### Finding the right share of Pt replaced by Pd for a chosen mean nearest-neighbour distance in TiPt3Si3Ge (Pm)

The goal is a mean nearest-neighbour distance of 2.4616 Å for TiPt3Si3Ge (Pm), give or take 0.0020 Å. The question is what share of Pt replaced by Pd gets there. We use PBEsol calculations in SIESTA to find out. Runs were possible at a fixed set of settings only. These were 0, 33.3, 66.7 and 100 %.

The first run is at 100 %. It gives 2.5001 Å. A value that is too high at an end of the range leaves just one direction to go. So the search moves to 66.7 %. This run gives 2.4884 Å. We keep going the same way, to 33.3 %. That gives 2.4676 Å. That step went the right way but not far enough. So we go on to 0 %. It gives 2.4604 Å. This is close enough to the target of 2.4616 Å. The search stops after four runs.

Here are all the runs from this search, in the order they were carried out.

```
share replaced (%)	mean nearest-neighbour distance (Å)
100	2.5001
66.7	2.4884
33.3	2.4676
0	2.4604
```